# Crystals that contain magnesium screened by band gap

Among 9 crystals that contain magnesium, one with a band gap of 0.90 eV, within 0.20 eV, was sought. Each candidate was calculated in turn with HSE06@PBE in GPAW 26.7.0. All crystal structures came from an earlier relaxation with PBEsol.

The mean atomic mass was available for all candidates before the search and is shown in the following table.

```
candidate              mean atomic mass (u)
MgCd3Sn4O8 (P3m1)                        60
CaMgGe (half-Heusler)                    46
MgSiN2 (P3m1)                            20
BaMgCdTeO6 (F-43m)                       50
MgZn2O3 (Immm)                           34
Mg3H2Cl4 (I4/mmm)                        24
MgS2 (C2/m)                              29
Mg3ZnF8 (Immm)                           24
Mg5CdO6 (R3)                             27
```

In earlier results for crystals that contain magnesium, those with a higher mean atomic mass mostly had a smaller band gap, and this trend guided the search.

Mg5CdO6 was taken as the first candidate. Its band gap was 3.87 eV. The value exceeded the target, so the search moved to a higher mean atomic mass, taking CaMgGe (46 u). It gave 1.14 eV. A linear estimate from the last two results placed the target near a mean atomic mass of 48 u. The closest remaining candidate was BaMgCdTeO6, at 50 u, which gave 1.85 eV. Against expectation from the mean atomic mass, the result for BaMgCdTeO6 moved away from the target. The search continued with other candidates. Being too high, this pointed to a crystal with a higher mean atomic mass. The choice was MgCd3Sn4O8, with 60 u, and it gave 0.86 eV. This crystal satisfied the target within the tolerance, and no further candidates were checked.